Among 11 crystals that contain calcium, the target is a net spin moment per atom of 0.670 μB to within 0.030 μB. Calculations use PBE in VASP 6.6.1 and treat one candidate at a time. Earlier calculations give the density of states near the Fermi level of each candidate, listed below.

```
candidate          structure  DOS within 0.2 eV of the Fermi level (states/eV per atom)
Ca2CrO4               I4/mmm                                                      0.354
Ca2NbFeO6             P4/mmm                                                      0.302
CaMnSb2               I4/mmm                                                      0.631
CaRu2PbO6             P4/mmm                                                      0.444
Ca2TaRuO6               I4/m                                                      0.396
SrCaCo2O4             I4/mmm                                                      0.721
CaCoSO                  Cmcm                                                      0.579
CaNiF3      cubic perovskite                                                      0.434
Ca2NbVO6              P4/mmm                                                      0.292
SrCaZrFeO6             F-43m                                                      0.358
CaFeSO                  Cmcm                                                      0.615
```

For crystals that contain calcium, earlier results indicate that the net spin moment per atom is mostly larger where the density of states near the Fermi level is higher. The choice of candidates follows this trend. For SrCaZrFeO6, the first candidate, the net spin moment per atom comes out at 0.200 μB. That is too low, so a crystal with a higher density of states near the Fermi level comes next: CaCoSO, with a density of states near the Fermi level of 0.579 states/eV per atom. It gives 0.671 μB. This value matches the target of 0.670 μB within the tolerance, so the search ends with this crystal.